We look for the biaxial strain in the (0001) plane at which Ba3Sc2HfO9 (P-3m1) has a mean nearest-neighbour distance of 2.230 Å, within 0.001 Å, and run PBEsol calculations in VASP to find it. The data set contains runs at -1, -0.5, 0, +0.5 and +1 % only.

At 0 %, the first calculation yields 2.237 Å. So far the result is too high. Because stretching a crystal usually moves its atoms apart, the next run uses -1 % and obtains 2.231 Å. With this result inside the tolerance, the search is complete.